For Zn3Cd3SeS5 (Cm), we search for the biaxial strain in the (001) plane that gives a volume per atom of 22.29 Å³, within 0.02 Å³, using PET-OMAD-S as implemented in UPET. We compute this quantity only at -0.5, 0, +0.5 and +1 %.

Starting at +1 %, we obtain a value of 22.64 Å³. Because stretching a crystal usually gives it more volume and the present value is too high, we choose +0.5 % as the next setting. It gives 22.52 Å³.

From a linear estimate, the target lies at about −0.46 %. The nearest setting we can use is −0.5 %, and it yields 22.29 Å³. This result lies within the tolerance, and the search ends.